At which pressure does the lattice parameter c of MnCdO2 (R-3m) reach 16.1808 Å, within 0.0200 Å? Calculations with PBE in CP2K are used to find out. For this, the options are 0, 5, 10 and 15 GPa, with nothing outside that list.

The search opens with a run at 5 GPa. The result is 15.9976 Å. So far the result is too low, and pressure usually shortens the lattice parameters. That points to 0 GPa, and the run there gives 16.1737 Å. The run at 0 GPa gives 16.1737 Å and meets the target. The search took two runs in total.